### The mean nearest-neighbour distance of crystals that contain palladium and the search for a target value

Which of 12 crystals that contain palladium has a mean nearest-neighbour distance of 2.49 Å, within 0.02 Å? This is found by calculations with PBE in GPAW 26.7.0, one candidate at a time. The table below gives the known mean atomic mass of every candidate.

```
candidate	mean atomic mass (u)
Pd2Si (I4/mmm)	80
CoPdF4 (Cmmm)	40
Pd5PtGe3 (Amm2)	105
AgPd (P3m1)	107
Co5Pd (P-6m2)	67
Ni3PdSi4 (Pm)	49
NiPdGe2 (P2_1/m)	78
PdS (wurtzite)	69
MnFePd2 (I-4m2)	81
Pd3BiSbSe2 (C2/m)	115
CoNi2Pd (I4/mmm)	71
InCuAgPd (F-43m)	98
```

It has been found for crystals that contain palladium that, where the mean atomic mass is higher, the mean nearest-neighbour distance is mostly larger as well. This guides the search. For Pd5PtGe3, taken first, a mean nearest-neighbour distance of 2.55 Å is found. This is too high. So a crystal with a lower mean atomic mass is taken next: InCuAgPd, with 98 u. It gives 2.78 Å. Against the rule of thumb, InCuAgPd led away from the target. Clearly, the mean atomic mass does not decide everything. Further candidates are tried. A crystal with a lower mean atomic mass is needed because the last value is too high. The choice falls on Co5Pd (mean atomic mass 67 u), which gives 2.48 Å. This is the crystal that was looked for, and the search ends.